Tuning the in-plane stress of Sn2Se3S (P-3m1) by adjusting the biaxial strain in the (0001) plane

For Sn2Se3S (P-3m1), the aim is an in-plane stress of 2.83 GPa within 0.40 GPa. The biaxial strain in the (0001) plane is varied, and each setting is calculated with PBE+D3(BJ) in VASP. The available settings for this search are -3, -1.5, +1.5 and +3 %, so the answer has to be taken from these alone.

At +1.5 %, the starting point, the result is 1.67 GPa. With the value too low, the choice of the next setting follows from the fact that more stretching needs more tensile stress. Accordingly, +3 % is tried next, and it yields 3.08 GPa. The search is therefore complete after two runs.